The task is to find which of 13 crystals that contain tantalum has a density of 4.698 g/cm³, within 0.400 g/cm³. The density is calculated for one candidate at a time, with WC in SIESTA. What we know beforehand is the mean atomic mass of every candidate, listed here:

```
candidate	structure	mean atomic mass (u)
LiTaNbAgO6	R3	48.47
K2TaBiO6	Fm-3m	56.41
Ta2NbVO10	Amm2	47.55
TaNbP2O10	P4mm	35.41
Zr3Ta5Si8	Pm	87.69
Ta2W2C3N	Fmm2	97.45
Li2TaNbO6	R3	38.37
TiTaSiGe	Pmmm	82.38
Ta2W2Te6SeS	Pm	133.85
TaFeSb	half-Heusler	119.52
TaMo4	Fmmm	112.95
Na2TaNbO6	R-3	41.58
HfTa2C3	P-3m1	96.07
```

For crystals that contain tantalum, earlier results indicate that the mean atomic mass and the density mostly rise together, with a higher mean atomic mass going with a higher density. We let this guide the search.

1. For the first candidate, TiTaSiGe, the calculation gives 8.780 g/cm³.
2. That is too high, so the next candidate should have a lower mean atomic mass: Na2TaNbO6, with 41.58 u, which gives 5.790 g/cm³.
3. The result is too high, so we pick TaNbP2O10, which has a lower mean atomic mass of 35.41 u. Its calculation gives 4.945 g/cm³.

The search is thus finished after three runs, since this crystal is the one we set out to find.